# Locating a chosen shear modulus among crystals of space group I4/mmm that contain oxygen

Among 11 crystals of space group I4/mmm that contain oxygen, we look for one whose shear modulus comes to 97.3 GPa, allowing 3.0 GPa. The shear modulus is obtained with MACE-MPA-0 in MACE, candidate by candidate.

For every candidate the formation energy is already known from earlier calculations. The table below collects these values.

\begin{tabular}{lr}
\hline
candidate & formation energy (eV/atom) \\
\hline
Hf3Nb2O10 & -3.171 \\
Na5Ag3O4 & -0.928 \\
Lu2CuO4 & -2.874 \\
Ba4ZrTiSn2O12 & -2.810 \\
Ba2La2CuO6 & -2.631 \\
Ba4BiSb2AsO12 & -2.110 \\
Cd5Se4O & -0.549 \\
Sr2TiO4 & -3.191 \\
Sr4As2O & -1.650 \\
Ba4HfTi2SnO12 & -3.067 \\
Ba2SrCaTi4O12 & -3.234 \\
\hline
\end{tabular}

Earlier results for crystals of space group I4/mmm that contain oxygen show that those with a higher formation energy mostly have a lower shear modulus. This trend guides the choice of candidates.

The search starts with Sr4As2O. Its shear modulus is 28.8 GPa. Being too low, the value points to a lower formation energy. Accordingly, Sr2TiO4 (-3.191 eV/atom) is calculated next, giving 69.6 GPa. This is too low, so a crystal with a lower formation energy comes next: Ba2SrCaTi4O12, with -3.234 eV/atom. It gives 98.4 GPa. Since this falls within the tolerance, the search is complete and this crystal is the answer.